# Searching among crystals that contain arsenic for a given band gap

Which of 11 crystals that contain arsenic has a band gap of 1.215 eV, within 0.030 eV? The band gap is calculated with PBEsol+D3(BJ) in GPAW 26.7.0, one candidate at a time. The table lists the volume per atom of each candidate from earlier calculations.

| candidate | structure | volume per atom (Å³) |
|---|---|---|
| In2AsP | Pmn2_1 | 25.85 |
| Al2AsP | Pmn2_1 | 21.16 |
| Al2SbAs | R3m | 25.21 |
| Al2GaAsP2 | I-4m2 | 20.82 |
| AlGa2As2P | Imm2 | 21.58 |
| Al2In2SbAsP2 | Pm | 24.74 |
| Ga2AsP | Pmn2_1 | 21.22 |
| Al2AsP | P-4m2 | 21.17 |
| GaAs | zinc blende | 22.39 |
| CaMg2As2 | P-3m1 | 21.97 |
| Ga6AsP5 | Pmm2 | 20.48 |

Earlier results for crystals that contain arsenic show that those with a larger volume per atom mostly have lower values of band gap. This guides the choice.

1. The first candidate is Al2AsP (P-4m2), with a band gap of 1.066 eV.
2. The value is too low, so Ga6AsP5 is tried next for its smaller volume per atom of 20.48 Å³. It gives 1.330 eV.
3. A straight line through the last two results puts the target at a volume per atom of about 20.78 Å³. Of the crystals left, Al2GaAsP2 comes nearest (20.82 Å³), and it gives 1.371 eV.
4. The step to Al2GaAsP2 went away from the target despite the rule of thumb. Since the volume per atom is not all that counts, the search goes on. Going to a larger volume per atom because the value is too high: Al2AsP (Pmn2_1), volume per atom 21.16 Å³, result 1.194 eV.

Being close enough to 1.215 eV, this crystal ends the search.